**Crystals that contain oxygen screened for a target Young's modulus**

There are 13 crystals that contain oxygen to choose from. The aim is a Young's modulus of 219.89 GPa, within 8.00 GPa. Candidates are calculated one after the other with LDA in VASP 6.6.1.

The formation energy of each candidate is known from earlier calculations. The values are listed below.

\begin{tabular}{lrr}
\hline
candidate & structure & formation energy (eV/atom) \\
\hline
Zn4TeO7 & F-43m & -1.5336 \\
Li2ZrMoO6 & R-3 & -2.8177 \\
YAl3O6 & R3 & -3.5451 \\
Zn4WO7 & F-43m & -1.9040 \\
ScAlO3 & R-3 & -3.6685 \\
ScGaCu2O4 & P-3m1 & -2.1317 \\
SrMgO2 & R-3m & -2.9290 \\
NbWO4 & Cmmm & -2.6113 \\
Li3AlGa2O6 & C2/m & -2.5947 \\
SrZrO3 & cubic perovskite & -3.6563 \\
YAlO3 & R-3 & -3.6162 \\
CaO & rock salt & -3.3906 \\
LaCuO2 & R-3m & -2.5634 \\
\hline
\end{tabular}

Earlier results suggest a rule that holds for crystals that contain oxygen. Where the formation energy is higher, the Young's modulus is mostly lower. We follow this rule in choosing candidates.

First, SrMgO2 is calculated. Its Young's modulus is 166.69 GPa.

The value is too low. A lower formation energy is called for, so CaO comes next (-3.3906 eV/atom). The result is 216.39 GPa.

The result matches the target of 219.89 GPa. This crystal is the one sought.